Locating a target electron affinity among films that contain zinc

To find a crystal among 10 films that contain zinc whose electron affinity is 3.160 eV, within 0.060 eV, we run PBE calculations in SIESTA for one candidate at a time. These calculations start from structures previously relaxed with PBEsol. Earlier calculations give the band gap for every candidate, as listed in the following table.

| candidate | crystal structure | film | band gap (eV) |
|---|---|---|---|
| ZnSiAs2(110) | I-42d | 4.0 Å | 1.23 |
| Zn4CdSe5(100) | I-4m2 | 8.1 Å | 1.96 |
| Mg2ZnSnO4(110) | I4mm | 10.9 Å | 1.74 |
| Zn2SeS(100) | Pmn2_1 | 5.8 Å | 2.97 |
| Mg2ZnCdO4(110) | P4mm | 11.0 Å | 1.18 |
| ZnSiN2(11-20) | R3m | 7.7 Å | 1.27 |
| MgZnHF3(110) | Cmcm | 4.5 Å | 6.31 |
| Zn3CdO4(010) | Cm | 5.0 Å | 1.50 |
| ZnSe2(110) | Pa-3 | 6.6 Å | 0.84 |
| ZnS(11-20) | P6_3mc | 9.5 Å | 3.01 |

For films that contain zinc, a larger band gap mostly goes with a smaller electron affinity, as earlier results show. We use this to choose among the candidates. We begin with Zn3CdO4(010), which gives 4.335 eV. Being above the target, this points to a larger band gap, so we try ZnS(11-20) at 3.01 eV. It yields 3.160 eV. It matches the target of 3.160 eV, and the search stops with this crystal.